This section finds the share of In replaced by Sc that gives GaIn3O6 (R3) a volume per atom of 11.4 Å³. The tolerance is 0.1 Å³. PBEsol calculations in VASP 6.6.1 are used. The choice of setting is limited to 0, 33.3, 66.7 and 100 %.

At 33.3 %, the first run gives 11.7 Å³. The value is too high, and the direction is not yet known. A run at 0 % gives 11.9 Å³.

The last step went the wrong way. The next run is at 66.7 %, on the other side. It gives 11.4 Å³. At 66.7 %, the result of 11.4 Å³ lies within tolerance of the target. The search ends here.